The thickness of a film with (10-10) faces at which Hf (hcp) reaches a target mean nearest-neighbour distance

The question here is which thickness of a film with (10-10) faces gives Hf (hcp) a mean nearest-neighbour distance of 3.0591 Å, to within 0.0040 Å. Calculations with MACE-MPA-0, run in MACE 0.3.16, are used to answer it. Within this protocol, a run can be made at each of 5.5, 8.2, 11 and 13.7 Å, and at no setting outside this list.

Starting at 8.2 Å, the result is 3.0226 Å. The result falls short of the target. With only one run the direction is unclear, so 5.5 Å is tried as a second point and gives 2.9724 Å. The value moved away from the target. We therefore go to the other side, to 11 Å, and obtain 3.0615 Å. The result lies close enough to the target of 3.0591 Å, and the search stops after three runs.